Using CP2K 2026.2 with rev-vdW-DF2, we search for the pressure at which the volume per atom of BN (P-6m2) equals 8.702 Å³ to within 0.020 Å³. The settings open to us are limited to 0, 0.5, 1 and 1.5 GPa, so only these can be considered.

The first run, at 0 GPa, gives 8.939 Å³. We know that pressure lowers the volume per atom. With the current value too high, this points to 1 GPa as the next setting, and the run there gives 8.713 Å³. This is within the tolerance, so the search ends here.